### Control of volume per atom in Zn3CdSe2S2 (Cmm2) by share of Zn replaced by Mg

This section searches for the share of Zn replaced by Mg that gives Zn3CdSe2S2 (Cmm2) a volume per atom of 22.11 Å³, with a tolerance of 0.10 Å³. All runs use PBEsol, as implemented in VASP. Calculations are available only at 0, 33.3, 66.7 and 100 %.

The first run, at 33.3 %, gives 22.96 Å³.

This exceeds the target. A second run at 66.7 % is needed to find the direction, and it gives 23.86 Å³.

A linear estimate from the last two runs places the target near 2 %. The closest setting that can be run is 0 %, and it gives 22.10 Å³.

This run is within the tolerance, and the search concludes after three runs.

Below, the runs described in this section are listed in the order of execution.

| share replaced (%) | volume per atom (Å³) |
|---|---|
| 33.3 | 22.96 |
| 66.7 | 23.86 |
| 0 | 22.10 |